Which biaxial strain in the (001) plane gives MgSn5O6 (P4mm) the band gap we want

This search looks for the biaxial strain in the (001) plane that gives MgSn5O6 (P4mm) a band gap of 0.45 eV, within 0.02 eV. All runs use r2SCAN+D3(BJ) in VASP 6.6.1. The available settings are -0.8, 0, +0.8 and +1.6 %, and no others can be run.

Our first run is at 0 %, with a result of 0.57 eV. That is too high, and from one run we cannot tell which way to go, so the second run is at +0.8 %. It gives 0.69 eV.

A linear estimate from the last two runs gives about -0.80 %. The nearest setting we can use is -0.8 %, and it gives 0.44 eV. With that, the result is inside the tolerance and no further runs are needed.